Goal: find, among 10 point defects in crystals that contain lanthanum, a crystal with a defect formation energy of 6.39 eV, within 0.20 eV. We run PBE in VASP 6.6.1 on one candidate at a time.

From earlier calculations we already know the outward shift of the neighbours for every candidate. The table lists them.

```
candidate   crystal structure                                                               defect  mean outward shift of neighbours (Å)
LaIn3              Cu3Au type                                         In vacancy, cell of 31 atoms                                 −0.02
LaPd5                  P6/mmm                           Pd vacancy (6-fold site), cell of 35 atoms                                 −0.08
La2Au3Sb                 Pmm2  Sb vacancy, +1% biaxial strain in the (001) plane, cell of 23 atoms                                 −0.24
LaRu2Si2               I4/mmm                                  Si-on-Ru antisite, cell of 25 atoms                                  0.10
LaAu2Si2               I4/mmm                                  Si-on-Au antisite, cell of 25 atoms                                 −0.01
LaAlGe                 I4_1md                                         Ge vacancy, cell of 29 atoms                                 −0.25
KLaCl4                   R-3m                          Cl vacancy (10-fold site), cell of 23 atoms                                 −0.10
LaYAlGaO6                  R3                                          Y vacancy, cell of 39 atoms                                  0.26
LaScTa2O8                  Cm                            O vacancy (site 1 of 8), cell of 23 atoms                                 −0.02
La2FeRuSi2              P-4m2                                         La vacancy, cell of 23 atoms                                 −0.02
```

Earlier results for point defects in crystals that contain lanthanum show that those with a larger outward shift of the neighbours mostly have a higher defect formation energy. We can use that to guide the choice.

Our first calculation is for the Y vacancy in LaYAlGaO6, and it gives 11.81 eV. Too high. Next is the Si-on-Au antisite in LaAu2Si2, whose outward shift of the neighbours is smaller at −0.01 Å, and it gives 1.50 eV. The linear estimate from the last two results says outward shift of the neighbours should be about 0.12 Å. We take the Si-on-Ru antisite in LaRu2Si2, with 0.10 Å, the closest left, and get 1.91 eV. So here's where we ended up after three runs. Going by the results and the rule we searched with, the crystal we want should have an outward shift of the neighbours between 0.10 Å and 0.26 Å. None of the candidates we haven't tried falls in that window, though. The closest we got was the Si-on-Ru antisite in LaRu2Si2, at 1.91 eV.